The aim is to identify, among 10 crystals that contain sulfur, one with a maximum zone-centre phonon frequency without LO shift of 308 cm⁻¹ within 7 cm⁻¹. The candidates are calculated one after the other with optB88-vdW in CP2K.

From earlier calculations, the mean nearest-neighbour distance is known for each of the candidates. The table below gives these values.

```
candidate	mean nearest-neighbour distance (Å)
CdSnS2 (P4/mmm)	2.860
ZrHfSe3S (P3m1)	2.648
NbSnS4 (P-6m2)	2.573
ZrSeS (P-3m1)	2.614
WSnS4 (P-6m2)	2.531
Li3NbS4 (P-43m)	2.372
GeS (Pnma)	2.485
WTeS (P3m1)	2.551
MoS2 (R3m)	2.433
SnS2 (Pa-3)	2.642
```

The choice is guided by a trend seen in earlier results for crystals that contain sulfur: among them, a larger mean nearest-neighbour distance mostly goes with a lower maximum zone-centre phonon frequency without LO shift.

The calculation is first performed for WTeS, yielding a maximum zone-centre phonon frequency without LO shift of 330 cm⁻¹.

This result is too high, so a crystal with a larger mean nearest-neighbour distance is taken next: NbSnS4, with a mean nearest-neighbour distance of 2.573 Å. It gives 364 cm⁻¹.

The result obtained for NbSnS4 does not follow the expected trend and moves away from the target. Hence the mean nearest-neighbour distance is not all that counts, and additional candidates are calculated. A crystal with a larger mean nearest-neighbour distance is needed because the last value is too high. The choice falls on ZrHfSe3S (mean nearest-neighbour distance 2.648 Å), which gives 310 cm⁻¹.

This crystal meets the target of 308 cm⁻¹ within the tolerance and is thus the one that was sought. The search required three runs.